# Search for a target minimum direct gap among crystals of space group P3m1

The aim is to find, among 11 crystals of space group P3m1, a crystal whose minimum direct gap equals 1.369 eV to within 0.040 eV. Candidates are evaluated successively by rev-vdW-DF2 calculations with CP2K 2026.2. For each candidate, the mean nearest-neighbour distance has been determined in earlier calculations. These values are collected below.

| candidate | mean nearest-neighbour distance (Å) |
|---|---|
| ZrSn2Se3S3 | 2.674 |
| TiSiC2 | 1.944 |
| BaAlSiH | 2.148 |
| Cd5HgSe3S3 | 2.598 |
| Sn4Se7S | 2.757 |
| Al5InSb6 | 2.716 |
| ZrSiC2 | 1.999 |
| Zn2Cd2SeS3 | 2.457 |
| GeBi2Sb2Te7 | 3.089 |
| ZnHgS2 | 2.410 |
| ScGaN2 | 2.008 |

For crystals of space group P3m1, prior data suggest that the mean nearest-neighbour distance and the minimum direct gap move in opposite directions: a larger mean nearest-neighbour distance mostly coincides with a smaller minimum direct gap. This relation is used to guide the search. The first candidate is Cd5HgSe3S3, with a calculated minimum direct gap of 0.206 eV. The result being too low, the search proceeds to TiSiC2, whose mean nearest-neighbour distance of 1.944 Å is smaller. It returns 1.370 eV. Its result meets the target of 1.369 eV, so this is the crystal that was looked for.